Screening crystals that contain nickel for a wanted volume per atom

Goal: among 10 crystals that contain nickel, find one with a volume per atom of 10.6 Å³ (tolerance 0.2 Å³). Each candidate is calculated separately in the unnamed code at the HISS level. The mean atomic mass, already known, is listed for each candidate:

```
candidate     structure  mean atomic mass (u)
FeNi3        Cu3Au type                    58
Lu2NiO4          I4/mmm                    68
Ti4Ni3PtGe4       P-43m                    71
NiSn          CsCl type                    89
Fe2NiPt5         I4/mmm                   143
NiPt          CsCl type                   127
ZrAlNi2         Heusler                    59
LiCoNiGe          F-43m                    49
AlNi          CsCl type                    43
NiAuPd4Sn2         Pmmm                   115
```

Choice of candidate uses a trend from earlier results: among crystals that contain nickel, those with a higher mean atomic mass mostly have a larger volume per atom.

For FeNi3, taken first, the volume per atom is 11.2 Å³. The result is above target. Next comes LiCoNiGe, whose mean atomic mass is lower at 49 u, and it gives 10.5 Å³. The value for LiCoNiGe, 10.5 Å³, meets the target.